Here is the question. At which thickness of a hydrogen-capped film with (110) faces does the electron affinity of C (diamond) reach 1.07 eV, within 0.01 eV? We answer it with PBEsol calculations in the unnamed code. The catch is that runs exist for 3.8, 8.8, 13.8 and 18.9 Å and for nothing in between.

Start with 18.9 Å. The value comes out at 0.95 eV. At the extreme setting used first, the computed value is too low. The remaining settings lie on a single side, and 8.8 Å is taken next. It gives 0.98 eV. That step went the right way, but not far enough. So we go further, to 3.8 Å. It gives 1.07 eV. This meets the target 1.07 eV within the tolerance. No more runs are needed.